Which biaxial strain in the (010) plane gives Ga3AlAs4 (Cm) a minimum direct gap of 0.254 eV, to within 0.020 eV? LDA runs in VASP settle this. The accessible settings are limited to -4.5, -3, -1.5 and 0 %.

The search starts at 0 %, which gives 0.629 eV. An extreme setting was tried first, and its value is too high. The search therefore moves to the remaining side, starting with -3 %, which yields 0.440 eV.

The last step went the right way but not far enough. The next run, at -4.5 %, gives 0.254 eV. This lies within the tolerance of the target, so no further run is needed. Total: three runs.

In order, the runs were as follows.

```
strain (%)	minimum direct gap (eV)
0	0.629
-3	0.440
-4.5	0.254
```